The aim is to find the pressure at which In2Ge2O7 (C2/m) has a density of 5.94 g/cm³, to within 0.02 g/cm³. Each run uses PBEsol in the unnamed plane-wave code. Results can be obtained at -2, 0, 0.7, 1.5, 3, 5, 7.5 and 10 GPa, but not at intermediate settings.

At 1.5 GPa, the starting point, the result is 5.71 g/cm³. The value so far is too low. Since pressure raises the density, the next setting is 10 GPa. It gives 6.06 g/cm³. The last two runs, joined by a straight line, meet the target near 7.09 GPa. Of the available settings, 7.5 GPa is closest. It gives 5.95 g/cm³. The result of 5.95 g/cm³ at 7.5 GPa lies within the tolerance. The search ends after three runs.